The task is to find the share of Al replaced by Sc at which AlN (zinc blende) has a refractive index at 589 nm with excitons of 2.405, within 0.020, using HSE06+BSE in VASP 6.6.1. Structural relaxation preceded these calculations and used HSE06. Calculations are available only at the following settings: 0, 25, 50, 75 and 100 %.

The first run, at 50 %, gives 2.468. The result lies above the target, and one run cannot show which way to move. The run at 25 % gives 2.363. Neither 25 % nor 50 % gives a result within the tolerance, although the target of 2.405 lies between their results and no setting exists between them. The closer of the two is 25 %, with 2.363. Linear interpolation puts the target near 35 %.